Calculations with LDA in VASP are used to identify, among 8 crystals of space group Pm-3m that contain oxygen, a crystal with a maximum zone-centre phonon frequency without LO shift of 552 cm⁻¹, within 6 cm⁻¹. Candidates are taken one at a time.

The table below lists the mean nearest-neighbour distance of each candidate as obtained in earlier calculations.

```
candidate  mean nearest-neighbour distance (Å)
Sc3CuO                                    2.30
Na3ClO                                    2.37
K3ClO                                     2.71
Li3ClO                                    2.05
Li3OF                                     1.95
Li3BrO                                    2.10
Sc3ZnO                                    2.31
MgSc3O                                    2.38
```

The choice was guided by a trend found in earlier results for crystals of space group Pm-3m that contain oxygen: where the mean nearest-neighbour distance is larger, the maximum zone-centre phonon frequency without LO shift is mostly lower.

Li3OF is calculated first and gives 813 cm⁻¹. This result is too high, so a crystal with a larger mean nearest-neighbour distance is taken next: Na3ClO, with 2.37 Å. It gives 446 cm⁻¹. A linear estimate based on the two most recent results suggests a mean nearest-neighbour distance near 2.25 Å. Calculated next is Sc3CuO, the nearest remaining at 2.30 Å, giving 554 cm⁻¹. This crystal is therefore the one sought.